## Finding the share of K replaced by Na that gives KAu2 (P6_3/mmc) a target lattice parameter c

Problem: find the share of K replaced by Na for which the lattice parameter c of KAu2 (P6_3/mmc) is 9.547 Å, within 0.030 Å. Method: calculations with PET-MAD-S 1.6, carried out in UPET. Runs are possible at 0, 25, 50, 75 and 100 % and at no other setting.

The first run, at 25 %, gives 9.722 Å. Since the result is too high and one point alone does not give a direction, a second run follows at 50 %. The result is 9.546 Å.

No more runs are needed, since this result is within the tolerance of the target. If we interpolate between the runs, exactly 9.547 Å corresponds to about 49.9 %.